The aim was to find the biaxial strain in its plane for which GeSe (single layer) has a band gap of 1.014 eV, to a tolerance of 0.020 eV. Calculations were carried out with PBEsol in VASP. Runs are available at -1, 0, +1 and +2 % and at no other settings.

The first run was performed at -1 % and gave 0.706 eV.

An extreme setting was used for the first run, and its value fell short of the target. The remaining candidates therefore all lay to one side of it. Moving to 0 % gave 0.852 eV.

A straight line through the last two points reaches the target at about +1.1 %. The nearest available setting is +1 %, which gave 0.939 eV.

A linear estimate based on the last two runs places the target near +1.9 %. We therefore calculated at +2 %, the closest available setting, and obtained 1.021 eV.

With this value inside the tolerance, the search was concluded.